# Screening crystals that contain selenium by Fermi velocity

Among 15 crystals that contain selenium, one with a Fermi velocity of 5.0 ×10⁵ m/s is sought, within 0.2 ×10⁵ m/s. The Fermi velocity comes from PBEsol runs in Quantum ESPRESSO 7.5, one candidate after the other.

Each candidate's mean nearest-neighbour distance is already known from earlier calculations, as listed below.

```
candidate,mean nearest-neighbour distance (Å)
CoSe (NiAs type),2.4120
Sc2TeSe (R-3m),2.7324
Cr2SeO (R-3m),2.3199
Hg2SeS (P4/mmm),2.7846
PtPbTeSe (R3m),2.7593
Cd2SeO (R-3m),2.5218
TaInSe2 (P-6m2),2.6647
MgPbSeC (R3m),2.3180
Cu2SeO (R-3m),2.2361
V2PSe (P-6m2),2.3994
PtPbTeSe (P4/mmm),2.8574
CoHgSeO (P3m1),2.1915
HgSnSe2 (R-3m),2.8927
LiNiSeS (P3m1),2.3845
Zn2TeSe (R-3m),2.6940
```

The choice is guided by earlier results for crystals that contain selenium: where the mean nearest-neighbour distance is larger, the Fermi velocity is mostly higher as well.

For V2PSe, the first candidate, the Fermi velocity comes out as 3.0 ×10⁵ m/s. The last result is too low. A larger mean nearest-neighbour distance points to TaInSe2 (2.6647 Å), which gives 4.5 ×10⁵ m/s. A linear estimate from the last two results gives a mean nearest-neighbour distance of about 2.7531 Å. The closest remaining candidate is PtPbTeSe (R3m), with 2.7593 Å. It gives 7.2 ×10⁵ m/s. Linear estimate: a mean nearest-neighbour distance of about 2.6822 Å. Nearest remaining candidate: Zn2TeSe, at 2.6940 Å. Result: 6.3 ×10⁵ m/s. The search ends here without a match. Going by the results so far and the search rule, the wanted crystal should have a mean nearest-neighbour distance between 2.6647 Å and 2.6940 Å. None of the untried candidates falls in that range. The closest result was that of TaInSe2, at 4.5 ×10⁵ m/s.